# A crystal of the required Debye temperature among crystals that contain oxygen

Using PBEsol in the unnamed code, we calculated the Debye temperature of one candidate at a time, looking among 15 crystals that contain oxygen for a value of 689.8 K within 20.0 K. The known mean atomic mass of each candidate is given below.

```
candidate    structure  mean atomic mass (u)
LaTaO4            P2/c                  64.0
TaSbO5            Cmmm                  54.7
NaLi3Nb4O12         C2                  30.4
BaCaW2O8           I-4                  56.1
Ca3MgO4         P4/mmm                  26.1
Sc2TiSnO7           Cm                  33.5
TiRuPb2O6       P4/mmm                  65.9
Ca3NbO4          Pm-3m                  34.6
Ba2Cu2O3          C2/m                  64.2
LuTa2InO8           P2                  65.0
SrCaSn2O6       P4/mmm                  46.1
AlGa2InO6        P-3m1                  37.7
Cd2SeO           P-4m2                  79.9
MoO3         ReO3 type                  36.0
SrBiSbO6          P312                  57.2
```

The choice was guided by earlier results for crystals that contain oxygen: among them, a higher mean atomic mass mostly came with a lower Debye temperature. For the first candidate, SrCaSn2O6, the calculation gave 548.1 K. The value lay below the target, so the search moved to a lower mean atomic mass. For NaLi3Nb4O12, with 30.4 u, the calculation gave 402.8 K. The result for NaLi3Nb4O12 moved away from the target, against the rule of thumb, so mean atomic mass was not all that counted. The search went on. Since the value was below the target, the search moved to a lower mean atomic mass with Ca3MgO4, at 26.1 u, which gave 700.8 K. At 700.8 K, the result for Ca3MgO4 met the target, and three runs had been needed in all.